This search looked for the biaxial strain in the (0001) plane at which SiC (wurtzite) had a mean nearest-neighbour distance of 1.876 Å, within 0.001 Å. All runs used PBEsol in GPAW. The available settings were -0.8, 0, +0.8 and +1.6 %, and no runs were made at other values.

Starting at +0.8 %, the calculation returned 1.898 Å. The value at that point was too high. Since stretching a crystal usually moves its atoms apart, the next run used -0.8 %, which gave 1.876 Å. With this result inside the tolerance, the search was complete after two runs.